### Search for the share of Ga replaced by In that gives GaN (wurtzite) the wanted volume per atom

Here the question is at what share of Ga replaced by In the volume per atom of GaN (wurtzite) comes to 13.609 Å³ within 0.200 Å³, and it is answered by PET-OMat-S+D3(BJ) calculations run in UPET. Only the settings 0, 12.5, 50, 75 and 100 % were accessible in the calculations.

Starting at 0 %, the calculation yields 11.515 Å³.
The first run was made at one end of the available range, and its result was too low. Only settings on one side of it therefore remain, and the next run uses 12.5 %, which gives 11.997 Å³.
Next, 50 % is chosen as the available setting nearest to 54 %, where a straight line through the last two results meets the target. It gives 13.498 Å³.
With this value inside the tolerance, the search is complete.